The aim is to find the strain along [001] under uniaxial stress for which SiO2 (P4_2/mnm) has a band gap of 6.89 eV, to within 0.02 eV. Calculations with HSE06@PBE, carried out in GPAW, serve this purpose. The crystal structures used in these calculations had previously been relaxed with PBE. The set of permitted settings comprises -1, 0, +1 and +2 % and nothing beyond these.

A first calculation is carried out at 0 % and returns 7.16 eV. The result lies above the target. Since one run alone does not show which way to go, a further calculation follows at +1 %. It yields 7.02 eV. According to a linear estimate from the last two runs, the target lies at about +1.9 %. The calculation is carried out at +2 %, the nearest available setting, and produces 6.88 eV. The target is thereby reached within the tolerance, and the search closes after three runs.